## Screening of crystals of two elements for a target minimum direct gap

Among 12 crystals of two elements, a crystal with a minimum direct gap of 2.14 eV, within 0.20 eV, is sought. Candidates are calculated one after the other with vdW-DF3-opt1 in Quantum ESPRESSO 7.5. Values of mean nearest-neighbour distance from earlier calculations are given below for each candidate.

| candidate | structure | mean nearest-neighbour distance (Å) |
|---|---|---|
| BN | Fmm2 | 1.449 |
| SiO2 | rutile | 1.771 |
| GaAs | zinc blende | 2.448 |
| CaC2 | C2/m | 1.686 |
| BaC2 | C2/m | 1.817 |
| ZnTe | wurtzite | 2.634 |
| ZnS | P6_3mc | 2.322 |
| GeO2 | Pbca | 1.881 |
| AlAs | wurtzite | 2.461 |
| CdTe | R3m | 2.825 |
| GaSe | R3m | 2.451 |
| ZrO2 | P2_1/c | 2.092 |

For crystals of two elements, it is known from earlier results that a larger mean nearest-neighbour distance mostly goes with a smaller minimum direct gap. Candidates are chosen with this in mind.

1. A first calculation was made for CaC2, giving 2.65 eV.
2. Since the result was too high, BaC2 was chosen next for its larger mean nearest-neighbour distance of 1.817 Å. A value of 2.08 eV was obtained.

This crystal is therefore taken to be the one sought, and the search is concluded after two runs.